We want to find, among 10 crystals that contain germanium, a crystal with a Young's modulus of 458.49 GPa, allowing 10.00 GPa either way. The Young's modulus is calculated one candidate after another with r2SCAN+D3(BJ)-ATM in the unnamed code.

Earlier calculations give the mean nearest-neighbour distance of each candidate, as listed in the table below.

| candidate | mean nearest-neighbour distance (Å) |
|---|---|
| HfSiGeSnO8 (Imm2) | 1.86 |
| LaTaGe2O8 (I-4m2) | 1.84 |
| Ge3Sn3N8 (R-3m) | 1.97 |
| BaLiAgGeSe4 (I-4) | 2.55 |
| BaLi2GeSe4 (I-42m) | 2.54 |
| SiGeSn2O8 (Imm2) | 1.85 |
| GeSeS (P3m1) | 2.47 |
| LaTaSiGeO8 (I-4m2) | 1.78 |
| BaAg2GeSe4 (I222) | 2.55 |
| SiGeO4 (P-42_1m) | 1.79 |

For crystals that contain germanium, earlier results indicate that mean nearest-neighbour distance and Young's modulus mostly run against each other. A larger mean nearest-neighbour distance tends to mean a smaller value of Young's modulus, and we let this steer the search.

First we calculate HfSiGeSnO8 and obtain a Young's modulus of 283.66 GPa.

This is too low, so we turn to a crystal with a smaller mean nearest-neighbour distance: SiGeO4, whose mean nearest-neighbour distance is 1.79 Å. It gives 456.12 GPa.

With this result the search ends, since the crystal matches the target of 458.49 GPa.